Adjusting the biaxial strain in the (001) plane to reach a required density of NbMn2Al (Heusler)

For NbMn2Al (Heusler), the biaxial strain in the (001) plane is sought at which the density comes to 7.02 g/cm³ (within 0.01 g/cm³). Calculations with SevenNet-0 in SevenNet 0.13.0 were used for this. Runs can only be performed at the following settings: -0.5, 0, +0.5 and +1 %.

Starting at 0 %, the result is 7.05 g/cm³.

The value so far is too high. Since stretching a crystal usually lowers its density, the next run uses +0.5 %, which gives 7.02 g/cm³.

With this, the tolerance is satisfied and the search was stopped.